Out of 11 crystals of three elements, I wanted one whose band gap came to 3.074 eV within 0.100 eV. I ran MS2 calculations in GPAW, one candidate after another. All structures had been relaxed with PBE first, and the calculations here were done on those. The mean atomic mass of each candidate was already known and is listed below.

```
candidate          mean atomic mass (u)
CuAuSb2 (P-3m1)                     126
LiIn2Ru (Heusler)                    84
Ta2PbO6 (R3)                         74
SiGeO4 (Cmmm)                        27
In2SbAs (Pmn2_1)                    107
TaNbN2 (P4/mmm)                      75
SrMgCl4 (R-3m)                       42
AlGa2P3 (R3)                         43
Zn2TeSe (P3m1)                       84
PbTiO3 (Amm2)                        61
GeSiC2 (R3m)                         31
```

For crystals of three elements, a higher mean atomic mass had mostly gone with a smaller band gap in earlier results. I chose candidates with that in mind.

I started with LiIn2Ru, which gave 0.000 eV. Too low, so I moved to a lower mean atomic mass and tried SiGeO4, whose mean atomic mass is 27 u. The result was 3.098 eV. That was within the tolerance of the target, so this crystal was the one I was looking for.